The question is which biaxial strain in the (100) plane gives MnCo4Ni3 (P-4m2) a strain normal to the plane of -1.093 %, within a tolerance of 0.200 %. Each step is a calculation with PET-OMat-S, carried out in UPET 0.3.1. Because runs can only be performed at -1.6, -0.8, +0.8 and +1.6 %, the question comes down to choosing among these settings.

The search begins at -0.8 %, where the result is 0.935 %. So far the result is too high. Physics offers a guide here: a crystal that is stretched in a plane usually gets thinner across it. Following that hint, the next run uses +0.8 % and yields -0.994 %. With that, the target of -1.093 % is met within the tolerance, and two runs turned out to be enough.